Search across 15 crystals of four elements. Target bulk modulus: 143 GPa ± 7 GPa. Each candidate is run with PBEsol in Quantum ESPRESSO 7.5. Earlier calculations supply volume per atom for all candidates, listed below.

```json
[
  {"candidate": "Sc2AlInN4", "structure": "I4/mmm", "volume per atom (Å³)": 10.9},
  {"candidate": "NaLi2LaBi2", "structure": "P-3m1", "volume per atom (Å³)": 25.2},
  {"candidate": "CaNbNO2", "structure": "P4mm", "volume per atom (Å³)": 13.4},
  {"candidate": "AlGa2SbAs2", "structure": "Imm2", "volume per atom (Å³)": 24.7},
  {"candidate": "YScIn2N4", "structure": "R-3m", "volume per atom (Å³)": 12.6},
  {"candidate": "AlGaBiP", "structure": "Pmm2", "volume per atom (Å³)": 25.5},
  {"candidate": "MgCdHgSe3", "structure": "P3m1", "volume per atom (Å³)": 27.7},
  {"candidate": "Ba2ZnWO6", "structure": "Fm-3m", "volume per atom (Å³)": 13.3},
  {"candidate": "Rb2MgC2O6", "structure": "R-3m", "volume per atom (Å³)": 13.0},
  {"candidate": "CsRbPdCl6", "structure": "F-43m", "volume per atom (Å³)": 27.9},
  {"candidate": "RbK2TaO8", "structure": "I-4", "volume per atom (Å³)": 15.4},
  {"candidate": "InTlAg2I4", "structure": "I422", "volume per atom (Å³)": 31.5},
  {"candidate": "Sr6SnPbO2", "structure": "Fm-3m", "volume per atom (Å³)": 26.6},
  {"candidate": "Sc2AlInN4", "structure": "P2/m", "volume per atom (Å³)": 10.8},
  {"candidate": "AlGaIn2O6", "structure": "P-6m2", "volume per atom (Å³)": 11.2}
]
```

For crystals of four elements, a larger volume per atom has mostly gone with a lower bulk modulus in earlier results. That trend steers the selection.

Run 1, CsRbPdCl6: 12 GPa. Result too low. Next candidate CaNbNO2, volume per atom 13.4 Å³, smaller than before. Result 102 GPa. This lies below the target. A crystal with a smaller volume per atom is tried next: Sc2AlInN4 (P2/m), at 10.8 Å³. The result is 212 GPa. A straight line through the last two results puts the target at a volume per atom of about 12.4 Å³. Closest remaining: YScIn2N4 (12.6 Å³), giving 183 GPa. The result is above target, so Ba2ZnWO6, with a larger volume per atom of 13.3 Å³, is next. It gives 146 GPa. Match found after five runs: this is the crystal that was sought.